What biaxial strain in the (0001) plane puts the density of Ti4C3N (R-3m) at 5.048 g/cm³? Within 0.008 g/cm³ is good enough. We try settings one by one with PBE in VASP. The choices are -0.75, 0, +0.75 and +1.5 %. Those are the only settings we can run.

We start at 0 %. That gives 4.996 g/cm³.

Our value is too low. Because stretching a crystal usually lowers its density, the next step is -0.75 %. It gives 5.053 g/cm³.

That is inside the tolerance. We end the search after two runs.

Between the runs, an interpolation puts exactly 5.048 g/cm³ near -0.684 %.